The biaxial strain in the (010) plane is varied until the calculated band gap of Si2Ge3SnN8 (Pm) comes within 0.020 eV of 1.731 eV. All runs use PBE in VASP. The setting can take only the values -0.5, 0, +0.5 and +1 %, and no others are available for calculation.

The first run, at 0 %, gives 1.950 eV. With the value too high and the trend unknown, the next run is placed at +1 %, giving 1.736 eV. As this is within the tolerance of the target value, no further runs were made. The search required two runs.